## Finding the thickness of a film with (111) faces that gives Al3Co (Cu3Au type) the wanted surface energy

The goal is a surface energy of 1.073 J/m² for Al3Co (Cu3Au type), with a tolerance of 0.009 J/m², and the setting we vary is the thickness of a film with (111) faces. Each run is an LDA calculation in Quantum ESPRESSO. We can only run the calculation at a fixed set of settings, namely 4.3, 6.5, 8.6 and 10.8 Å.

We start at 4.3 Å and get 1.168 J/m². So the opening run was at the edge of the range, and it gave too high a value. There is no room to go further out, which means every remaining candidate is on one side. We take 6.5 Å next and get 1.071 J/m². That meets the target of 1.073 J/m² within the tolerance. The search took two runs in total.